This part of the data set asks which of 11 crystals that contain oxygen has a minimum direct gap of 2.7 eV, within 0.1 eV. The minimum direct gap is calculated for one candidate at a time with PBE in GPAW. Before these calculations, all structures were relaxed with a different method, PBEsol.

The table below lists the mean atomic mass of each candidate, which was known before the search began.

| candidate | structure | mean atomic mass (u) |
|---|---|---|
| BaZrO3 | cubic perovskite | 55 |
| AuSbO2 | P3m1 | 88 |
| Si2GeO6 | C2 | 25 |
| Sr2MgTeO6 | C2/m | 42 |
| WO3 | Imma | 58 |
| Y2TaNbO8 | Pnc2 | 48 |
| BeO | rock salt | 13 |
| KLaHf2O6 | P4/mmm | 63 |
| PbAs2O6 | P-31m | 50 |
| CdBiBrO2 | P2_1/m | 87 |
| KScZr2O6 | Pmm2 | 36 |

Among crystals that contain oxygen, earlier results suggest that the minimum direct gap mostly falls as the mean atomic mass rises. The search uses this to choose the next candidate. The search begins with WO3, which gives 0.7 eV. The last result is too low, so a crystal with a lower mean atomic mass is next: Sr2MgTeO6, whose mean atomic mass is 42 u. It gives 2.7 eV. It matches the target of 2.7 eV, so the search ends here.